Among 17 crystals that contain magnesium, we look for a band gap of 1.94 eV, with a tolerance of 0.20 eV. The band gap is calculated with r2SCAN in VASP, one crystal after another. Structure relaxation had been done separately, with PBE. The known mean atomic mass of each candidate is given in the following table.

```
candidate      structure  mean atomic mass (u)
Mg2InTlH6         P4/mmm                  37.4
MgCdPb2O6             R3                  64.7
MgS            rock salt                  28.2
Mg3PbS4              R3m                  51.0
Mg8As4Br3Cl         R-3m                  48.1
MgZnHg2Te2Se2       Pmm2                 113.0
MgMn6Sn6          P6/mmm                  82.0
MgVHg6             P-6m2                 159.8
Mg4HfSiO8           C2/m                  30.8
MgBeO2              P3m1                  16.3
Mg2ZrGeO6             R3                  30.8
MgSnO2            P4/nmm                  43.8
Mg3HgSe2S2          Pmm2                  61.9
MgCr2O4           spinel                  27.5
MgCu4Sn            F-43m                  66.2
CaMgF4              Cmcm                  23.4
MgCdSn2O6         Pmc2_1                  47.0
```

The choice is guided by a trend seen in earlier results for crystals that contain magnesium: a higher mean atomic mass mostly means a smaller band gap. Our first choice is Mg8As4Br3Cl, with a result of 1.17 eV. The result is below the target. Next is Mg4HfSiO8, with a lower mean atomic mass of 30.8 u, which gives 3.91 eV. A straight line through the last two points reaches the target at a mean atomic mass near 43.2 u. The best match left is MgSnO2, with a mean atomic mass of 43.8 u, which gives 2.22 eV. From the last two results, a linear estimate suggests a mean atomic mass of about 46.0 u. We take MgCdSn2O6, the nearest remaining crystal at 47.0 u, and get 1.88 eV. So this is the crystal that matches the target of 1.94 eV, and the search ends.